### Search among crystals that contain scandium for a target band gap

Which of 12 crystals that contain scandium has a band gap of 0.676 eV, within 0.100 eV? The band gap is calculated with PBE in SIESTA, one candidate at a time.

Earlier calculations give the mean nearest-neighbour distance of each candidate, listed below.

| candidate | structure | mean nearest-neighbour distance (Å) |
|---|---|---|
| ScInAg2 | Heusler | 2.95 |
| Na2LiScF6 | Fm-3m | 2.17 |
| ScAl2InN4 | P3m1 | 1.99 |
| Y2Sc2InN5 | I4mm | 2.29 |
| LaScO3 | P3m1 | 2.20 |
| ScS | rock salt | 2.61 |
| LuScGaAu | F-43m | 3.00 |
| Sc6FeSb2 | P-62m | 2.83 |
| ScIn3N4 | Cm | 2.15 |
| Sc2SO2 | I4/mmm | 2.27 |
| LuYSc2O6 | Pm | 2.10 |
| Lu2ScInN4 | I-4m2 | 2.31 |

For crystals that contain scandium, previous results indicate that the band gap is mostly smaller where the mean nearest-neighbour distance is larger. Candidates are chosen accordingly.

The first candidate is ScAl2InN4, whose band gap comes out as 1.555 eV. The value lies above the target. The next candidate has a larger mean nearest-neighbour distance: ScIn3N4, at 2.15 Å, which gives 0.689 eV. This lies within the tolerance of the target, and the crystal is the one looked for. The search ends after two runs.